Finding the strain along [100] under uniaxial stress that gives ZrTiSe4 (I-4m2) a chosen volume per atom

At which strain along [100] under uniaxial stress does the volume per atom of ZrTiSe4 (I-4m2) come to 23.69 Å³, within 0.03 Å³? I answered this with calculations using PBEsol in Quantum ESPRESSO. Only -1.5, 0, +1.5 and +3 % can be used as settings.

Starting at 0 %, I obtain 23.45 Å³. I found the value to be too low. As stretching a crystal usually gives it more volume, the next setting to try was +3 %, and it gave 23.91 Å³.

A linear estimate from the last two points gives about +1.6 %, so I chose the nearest available setting, +1.5 %. This yields 23.68 Å³. The value is within the tolerance, so the search was complete after three runs.